At which thickness of a hydrogen-capped film with (11-20) faces does the electron affinity of Si (P6_3/mmc) reach 2.7 eV, within 0.1 eV? Calculations with PBEsol in Quantum ESPRESSO answer this. Calculations are available only at the following settings: 3.8, 7.7, 11.5 and 15.3 Å.

At 11.5 Å, the result is 3.6 eV.

The result exceeds the target. A second run at 15.3 Å, needed to find the direction, yields 3.7 eV.

Reversing direction, the run at 7.7 Å gives 3.3 eV.

The last step went the right way but not far enough, so 3.8 Å comes next. It gives 2.7 eV.

Here the result meets the tolerance, and the search ends.